To find the pressure at which TiCr3Mo4N8 (P3m1) attains a mean nearest-neighbour distance of 2.0793 Å, within 0.0007 Å, we performed a series of r2SCAN calculations with VASP. Since runs are possible only at 0, 2, 4, 6 and 8 GPa, the answer is restricted to these values.

Starting at 0 GPa, we obtain 2.0932 Å. It is known that pressure usually brings the atoms closer together. As the current result was too high, this pointed to 2 GPa as the next setting, and the run there gave 2.0895 Å. The straight line defined by the last two results crosses the target at approximately 7.5 GPa, so the next run was made at 8 GPa, the nearest available setting. It yields 2.0790 Å. This value lies within the tolerance, so the search was complete after three runs.

The table below lists all of the runs described above in the order in which they were performed.

```
pressure (GPa)  mean nearest-neighbour distance (Å)
0                                            2.0932
2                                            2.0895
8                                            2.0790
```